Calculations with PBE in SIESTA 5.4.2 determine the strain along [1-100] under uniaxial stress at which the effective electron mass of SiC (R3m) comes to 0.441 mₑ, within 0.005 mₑ. Before these calculations, each structure was relaxed with PBEsol. Runs can be performed at 0, +1.5, +3 and +4.5 % and at no other setting.

At 0 %, the first result is 0.513 mₑ.

The first run used an extreme setting and gave a value that is too high, which leaves settings on one side only. The next is +3 %, giving 0.418 mₑ.

With the target between the results at 0 % and +3 %, the next run at +1.5 % gives 0.438 mₑ.

The result is within the tolerance, so the search stops here, after three runs.